For VC (rock salt), we want a maximum zone-centre phonon frequency without LO shift of 589 cm⁻¹ (within 2 cm⁻¹) and ask which pressure gives it. Calculations with PBEsol in GPAW 26.7.0 were used to find out. The runs were limited to 0, 3, 6 and 12 GPa, so no other settings were available to us.

At 0 GPa, the result is 569 cm⁻¹. The value from the first run, at the extreme setting, was too low. With only one direction left to go, we moved on to 6 GPa. This run gave 588 cm⁻¹. This meets the target of 589 cm⁻¹ within the tolerance, which ends the search.